At which biaxial strain in the (10-10) plane does the maximum zone-centre phonon frequency without LO shift of Ge (P6_3/mmc) come to 330.51 cm⁻¹? The tolerance is 1.00 cm⁻¹. Runs are done with Tersoff in LAMMPS. Calculations can be done for -2.4, -1.6, -0.8 and 0 % and for no other settings.

Starting point: −1.6 %. Result: 344.14 cm⁻¹. Above target. With one point the trend is unknown, so 0 % is tried next. Result: 329.93 cm⁻¹. The value is within the tolerance. The target was 330.51 cm⁻¹. Runs made: two runs.